Using PBEsol in GPAW, we searched for the biaxial strain in the (001) plane at which the band gap of Ca6As2Br3Cl3 (Pmmm) came to 1.475 eV, within 0.010 eV. Runs were possible only at the settings -4.5, -3, -1.5 and 0 %, so the calculations were limited to these values.

I started at 0 %, which gave 1.550 eV. With the first result too high at the outermost setting, only one direction was left to search. I then ran -1.5 %, and it gave 1.480 eV. The result was within the tolerance, and the search ended here after two runs.